## Finding the pressure for a target volume per atom in InN (wurtzite)

The workflow varies the pressure for InN (wurtzite). It stops when the calculated volume per atom is within 0.020 Å³ of 15.078 Å³. All runs use PET-MAD-S 1.6 in UPET. The available settings are limited to 0, 1.5, 3 and 4.5 GPa.

The starting setting is 0 GPa. The calculated value there is 15.545 Å³. The value so far is too high. Since pressure lowers the volume per atom, the next setting is taken from the side this points to. That setting is 1.5 GPa. It gives 15.383 Å³.

Fitting a straight line to the last two runs gives an estimate of 4.3 GPa. The run is made at 4.5 GPa, the nearest available setting. The result is 15.083 Å³. The result matches the target of 15.078 Å³ within the tolerance. No further runs are needed.

The table below lists all runs described above, in the order in which they were made.

| pressure (GPa) | volume per atom (Å³) |
|---|---|
| 0 | 15.545 |
| 1.5 | 15.383 |
| 4.5 | 15.083 |